The biaxial strain in the (001) plane is sought at which In2ICl (Amm2) has a volume per atom of 35.0 Å³, to within 0.1 Å³. The volume per atom is calculated with rVV10 using the unnamed code. Calculations are available only at the following settings: 0, +1.2, +2.4 and +3.6 %.

The search starts at +3.6 %, with a result of 36.1 Å³. It is known that stretching a crystal usually gives it more volume. As the value was too high, the search moved to +1.2 %, and the result was 35.0 Å³. The deviation from the target is within the tolerance. The search therefore ends.